Among 11 crystals of space group R-3m that contain sulfur, I look for a minimum direct gap of 0.79 eV within 0.10 eV. Each candidate is calculated in turn with r2SCAN in VASP.

I start from the formation energy values of the candidates, known from earlier calculations and collected in the following table.

```
candidate  formation energy (eV/atom)
LiInS2                         -1.107
MgPb3S4                        -0.873
Cd2SeS                         -0.672
NaYS2                          -2.167
Pb4TeS3                        -0.617
Pb5Se2S3                       -0.676
RbYS2                          -2.178
AlCuS2                         -0.853
RbPt2S3                        -0.828
KYS2                           -2.204
MgZnS2                         -1.028
```

For crystals of space group R-3m that contain sulfur, earlier results indicate that the minimum direct gap is mostly smaller where the formation energy is higher. This guides my choice. KYS2 is calculated first and gives 3.47 eV. Too high. A crystal with a higher formation energy comes next, namely RbPt2S3 at -0.828 eV/atom, which gives 1.45 eV. The value lies above the target, so I select Pb4TeS3, with a higher formation energy of -0.617 eV/atom. I find 0.81 eV. The value agrees with 0.79 eV within the tolerance, so this crystal is the answer to the search.